### Candidate search for a given minimum direct gap among crystals of space group P3m1

Target: a minimum direct gap of 1.34 eV, within 0.02 eV, among 8 crystals of space group P3m1. Candidates are calculated one at a time with vdW-DF-cx in VASP.

The table below lists the formation energy of every candidate, taken from earlier calculations.

| candidate | formation energy (eV/atom) |
|---|---|
| AlGaBP3 | -0.257 |
| AlGa2InSe4 | -0.552 |
| GaInN2 | -0.259 |
| AlGaInP3 | -0.369 |
| YGaN2 | -0.967 |
| AlGaTlP3 | -0.202 |
| AlGa2InTe4 | -0.289 |
| Mo2SeS3 | -0.961 |

Earlier results for crystals of space group P3m1 show that those with a higher formation energy mostly have a smaller minimum direct gap. This guides the choice of candidates. Candidate 1, AlGaBP3: minimum direct gap 1.02 eV. That is too low. Next comes a crystal with a lower formation energy: AlGa2InSe4, at -0.552 eV/atom. It gives 0.89 eV. AlGa2InSe4 moves the value away from the target. The rule of thumb fails here, and formation energy is not the only factor. The search continues. We need a higher result, which points to a lower formation energy. Mo2SeS3, with -0.961 eV/atom, gives 1.34 eV. With a target of 1.34 eV, this crystal meets the criterion, and no further crystals are needed.